Among 11 crystals that contain selenium, one is sought whose band gap equals 1.506 eV within 0.040 eV. Each candidate is calculated in turn with GLLB-SC in GPAW. The crystal structures were relaxed beforehand with a different method, PBE+D3(BJ).

Each candidate's mean atomic mass is known beforehand and appears in the following table.

\begin{tabular}{lrr}
\hline
candidate & structure & mean atomic mass (u) \\
\hline
Bi2TeSeS & R3m & 131.3 \\
Ga2SeS & R3m & 62.6 \\
Bi2Sb2Se3S3 & R3m & 99.5 \\
Sb4Te4SeS & Cm & 110.8 \\
MgPbSeS & P3m1 & 85.6 \\
W4Se5S3 & Cm & 102.2 \\
BiSbSe3 & C2/m & 113.5 \\
Sb2Te2Se & Pm & 115.5 \\
W2Mo2TeSe6S & P3m1 & 99.4 \\
Zr2HfSe6 & R-3 & 92.8 \\
SnSeS & Pm & 76.6 \\
\hline
\end{tabular}

In earlier results for crystals that contain selenium, those with a higher mean atomic mass mostly had a smaller band gap. The search relies on this trend when choosing candidates. The search begins with Ga2SeS, and the calculation gives 1.977 eV. The value exceeds the target. The next choice is SnSeS, which has a higher mean atomic mass of 76.6 u, and the calculation gives 1.532 eV. This is close enough to the target of 1.506 eV, and the search among the crystals ends here.